At what thickness of a film with (110) faces does the density of states near the Fermi level of Ti2Ag (I4/mmm) come to 1.48 states/eV per atom? A result within 0.01 states/eV per atom is accepted, and each run is made with LDA (VWN) in FLEUR MaX-R8.1. All structures used here had been relaxed beforehand, with LDA. The settings at which a calculation may be performed are restricted to 4, 8.1, 12.1 and 16.1 Å.

A starting value of 1.45 states/eV per atom is obtained at 8.1 Å. The value falls short of the target, but one run does not show which way to go. A further run at 16.1 Å is made, and 1.20 states/eV per atom is obtained. The result moved away from the target. A run is therefore made on the other side, at 4 Å, and 1.48 states/eV per atom is obtained. Since this lies within the tolerance, no further run is needed.